Here the aim was a band gap of 0.37 eV, within 0.07 eV, among 12 crystals of space group Cm that contain selenium. Each candidate was calculated in turn at the r2SCAN level in VASP. All calculations were performed on structures relaxed beforehand with PBEsol. The table below lists the known mean atomic mass of each candidate.

| candidate | mean atomic mass (u) |
|---|---|
| Pt2Te3Se | 142 |
| Cd2SeS | 84 |
| Ge3PbSe4 | 93 |
| CsRbK2Se6 | 77 |
| Cd4Se3S | 90 |
| Zn2SeS | 60 |
| PtSn3Se7S | 95 |
| Sn2SeS | 87 |
| Hg2SeS | 128 |
| Mg4GeSnSe4O4 | 48 |
| MgZn2CdSe4 | 73 |
| HfTa2PbSe8 | 115 |

In earlier results for crystals of space group Cm that contain selenium, those with a higher mean atomic mass were mostly found to have a smaller band gap, and the candidates were selected accordingly.

The first candidate, Sn2SeS, gives a band gap of 0.68 eV. With the value above the target, we turned to PtSn3Se7S, whose mean atomic mass is higher at 95 u, giving 0.52 eV. Next, HfTa2PbSe8 was chosen for its higher mean atomic mass of 115 u, since the previous value was too high. It yields 0.35 eV. The target is reached for HfTa2PbSe8, at 0.35 eV, after three runs in total.